We want the pressure at which LaAgSb2 (P4/nmm) has a volume per atom of 23.20 Å³, with a tolerance of 0.10 Å³. Each run is a PBEsol calculation in Quantum ESPRESSO 7.5. The available settings are 0, 2, 4 and 8 GPa. Values between them cannot be run.

At 0 GPa, the first run gives 25.51 Å³. The next run uses 4 GPa and gives 24.24 Å³. This choice follows from two facts: the value so far is too high, and pressure lowers the volume per atom. A linear estimate from the last two runs puts the target near 7.3 GPa. We use the closest available setting, 8 GPa. It gives 23.25 Å³. The value is close enough to the target of 23.20 Å³, so no further run is needed.